Using SCAN in VASP 6.6.1, calculate the ionisation energy of 10 single layers that contain tellurium one by one until one comes to 4.83 eV within 0.03 eV. Geometries: taken from a prior relaxation with PBEsol. Previously calculated band gap per candidate:

```
candidate    band gap (eV)
GeBi2Te4             1.088
BiSbTe3              0.860
GaIn5Te5Se           1.491
GaIn5Te4Se2          1.916
WMoTe4               1.277
Bi3SbTe3Se3          0.591
Bi3SbTe6             0.973
GaIn5Te6             1.802
W2MoTe6              1.265
SnTe                 0.620
```

Within single layers that contain tellurium, earlier results suggest that a larger band gap mostly means a higher ionisation energy. Candidates picked with that in mind.

1. First candidate: SnTe, ionisation energy 3.97 eV.
2. Going to a larger band gap because the value is too low: WMoTe4, band gap 1.277 eV, result 4.87 eV.
3. The last two results, joined by a straight line, meet the target at a band gap of about 1.248 eV. Of the remaining crystals, W2MoTe6 (1.265 eV) is closest. It gives 4.84 eV.

This is the crystal sought (target 4.83 eV). Search stopped after three runs.